## B5As3N2 (Imm2): adjusting pressure to reach a wanted volume per atom

At what pressure does the volume per atom of B5As3N2 (Imm2) come to 9.84 Å³, within 0.03 Å³? Calculations with GFN1-xTB in tblite 0.8.0 will settle this. The calculations are limited to a fixed set of settings, namely 0, 4, 8, 12 and 16 GPa, and no values in between are available.

Starting at 12 GPa, we find 9.54 Å³. The value so far is too low. Since pressure lowers the volume per atom, the next setting should lie on the side this indicates, and so we take 4 GPa, which gives 9.86 Å³. With this the target of 9.84 Å³ is reached within the tolerance, and the search ends after two runs.